The question here is which of 10 crystals of space group R3m that contain oxygen has a density of 6.51 g/cm³, within 0.20 g/cm³. We calculate the density one candidate at a time with SevenNet-l3i5+D3(BJ) in SevenNet 0.13.0.

Here is the mean atomic mass of each candidate, known before the search starts.

| candidate | mean atomic mass (u) |
|---|---|
| SeCO | 35.66 |
| ScAlO3 | 23.99 |
| AlInO3 | 37.96 |
| RbClO3 | 33.78 |
| Ti3CO8 | 23.63 |
| ScGaO3 | 32.54 |
| InGaZnO4 | 44.85 |
| CSO | 20.02 |
| ScInO3 | 41.55 |
| ZnSnO3 | 46.42 |

Among crystals of space group R3m that contain oxygen, earlier results show that a higher mean atomic mass mostly comes with a higher density. This guides which candidate we try next. The first candidate is AlInO3, which gives 5.69 g/cm³. As the result falls short of the target, ScInO3, with a higher mean atomic mass of 41.55 u, is calculated next and gives 5.30 g/cm³. ScInO3 doesn't follow the rule of thumb, since its result lies further from the target. So there is more to it than the mean atomic mass. With the value below the target, ZnSnO3 is tried next for its higher mean atomic mass of 46.42 u. The result is 6.37 g/cm³. This is the crystal we were looking for, so the search ends here.